### Finding a chosen effective hole mass in one of the crystals that contain tellurium

Goal: find among 12 crystals that contain tellurium one with an effective hole mass of 0.62 mₑ within 0.06 mₑ. Candidates are calculated one after another using LAK in VASP. Table of band gaps, one per candidate, from earlier calculations:

```json
[
  {"candidate": "CaMgTe4 (P2_1/c)", "band gap (eV)": 1.9},
  {"candidate": "TeO2 (P4_12_12)", "band gap (eV)": 3.6},
  {"candidate": "Mg4Te3S (Cm)", "band gap (eV)": 2.6},
  {"candidate": "KTeCN (Pbcm)", "band gap (eV)": 3.2},
  {"candidate": "KScTeS (R3m)", "band gap (eV)": 1.2},
  {"candidate": "Sc2TeO2 (I4/mmm)", "band gap (eV)": 0.3},
  {"candidate": "BaTiTe3 (P3m1)", "band gap (eV)": 0.4},
  {"candidate": "Zn2TeSe (P-4m2)", "band gap (eV)": 1.7},
  {"candidate": "Pb4TeSe2S (I4/mmm)", "band gap (eV)": 0.9},
  {"candidate": "CdTe (zinc blende)", "band gap (eV)": 1.1},
  {"candidate": "Pb2TeO5 (C2/m)", "band gap (eV)": 2.1},
  {"candidate": "WPb2TeO8 (I-4)", "band gap (eV)": 3.2}
]
```

Among crystals that contain tellurium, a larger band gap mostly goes with a larger effective hole mass. This is known from earlier results. The search uses it to pick candidates.

The first candidate is Zn2TeSe. Its effective hole mass comes out as 0.28 mₑ. Too low. So the next pick has a larger band gap. Pb2TeO5, with 2.1 eV, gives 1.52 mₑ. By a straight line through the last two points, the target lies at a band gap of about 1.8 eV. The next pick is CaMgTe4 (1.9 eV), which gives 0.59 mₑ. This is the crystal that was looked for. The search ends here.